**Search among crystals that contain copper for a specified maximum zone-centre phonon frequency without LO shift**

A maximum zone-centre phonon frequency without LO shift of 456.25 cm⁻¹, to within 10.00 cm⁻¹, is sought among 11 crystals that contain copper. One candidate at a time is calculated with PBEsol in the unnamed code.

The mean nearest-neighbour distance of each candidate is known from earlier calculations and is listed in the following table.

```
candidate	structure	mean nearest-neighbour distance (Å)
LiCu7O4	C2/m	1.82
CuIr	P4/mmm	2.63
Ti3AlCu2	P4/mmm	2.68
VCu3S4	P-43m	2.23
Al2CuRu	Cmme	2.53
Th2Cu	I4/mcm	2.97
In2CuAg	P-3m1	2.66
CuAgRhIr	P3m1	2.64
CoCuAgMo	F-43m	2.58
ThCu2Ge2	I4/mmm	2.57
CuSe	zinc blende	2.34
```

In earlier results for crystals that contain copper, the mean nearest-neighbour distance and the maximum zone-centre phonon frequency without LO shift mostly change in opposite directions: a larger mean nearest-neighbour distance is accompanied by a lower maximum zone-centre phonon frequency without LO shift. The choice of candidates follows this trend.

A first calculation is made for CuIr, giving 252.39 cm⁻¹. Too low a value calls for a smaller mean nearest-neighbour distance, and CuSe, with 2.34 Å, is calculated next, yielding 217.51 cm⁻¹. Contrary to the rule of thumb, the result for CuSe moved away from the target. The mean nearest-neighbour distance is therefore not a sufficient guide, and the search is continued. As the value lies below the target, LiCu7O4 is selected, having a smaller mean nearest-neighbour distance of 1.82 Å. It gives 749.33 cm⁻¹. A straight line through the last two results puts the target at a mean nearest-neighbour distance of about 2.11 Å. Of the remaining candidates, VCu3S4 comes nearest (2.23 Å) and gives 450.73 cm⁻¹. The crystal looked for is thus identified, its result matching the target of 456.25 cm⁻¹.